Crystals that contain germanium: finding a crystal by its formation energy

Among 11 crystals that contain germanium, find one with a formation energy of -0.877 eV/atom to within 0.100 eV/atom. Each candidate needs its own PBE calculation in CP2K.

From earlier calculations we have the volume per atom of all candidates. The table lists them.

\begin{tabular}{lrr}
\hline
candidate & structure & volume per atom (Å³) \\
\hline
GeO2 & P6\_422 & 16.88 \\
HfSi5Ge3C3 & P3m1 & 15.34 \\
MgTi2GeO6 & R3 & 11.38 \\
CoPt3Si2Ge2 & Pm & 15.22 \\
Mg4SiGe & P4/nmm & 22.28 \\
YNbSiGeO8 & I-4m2 & 11.81 \\
Ti2SiGe3 & Pc & 15.77 \\
Ti3VSi2Ge2 & Pmmm & 15.12 \\
GeSn2C2 & R3m & 17.83 \\
Ge4BiSb3Te10 & Pm & 33.21 \\
ScGe & Cmcm & 19.31 \\
\hline
\end{tabular}

We use a rule from earlier results for crystals that contain germanium. A larger volume per atom usually comes with a higher formation energy. This guides the choice.

First up is MgTi2GeO6, with a result of -2.526 eV/atom. Too low. The next candidate should have a larger volume per atom. We take Mg4SiGe (22.28 Å³), which gives -0.145 eV/atom. The last two results, joined by a straight line, point to a volume per atom of roughly 18.93 Å³. Next: ScGe (19.31 Å³), result -0.828 eV/atom. So this crystal is the one sought. We stop here.